Finding the pressure that gives CdNiO4 (Amm2) a chosen lattice parameter a

For CdNiO4 (Amm2), the question is which pressure gives a lattice parameter a of 3.6689 Å within 0.0008 Å. It is answered with vdW-DF-C09 calculations, run in SIESTA. Calculations can be run only at the settings 0, 5, 10 and 15 GPa, so the answer has to be taken from among these values.

The result of the first run, at 0 GPa, is 3.6931 Å. Here the value is too high, and pressure usually shortens the lattice parameters. This points to 10 GPa as the next setting, which yields 3.6713 Å. The value moved toward the target without reaching it. Going further, to 15 GPa, gives 3.6692 Å. Since this falls within the tolerance, the search is complete after three runs.

The following table records each of these runs in sequence, from the first to the last.

| pressure (GPa) | a (Å) |
|---|---|
| 0 | 3.6931 |
| 10 | 3.6713 |
| 15 | 3.6692 |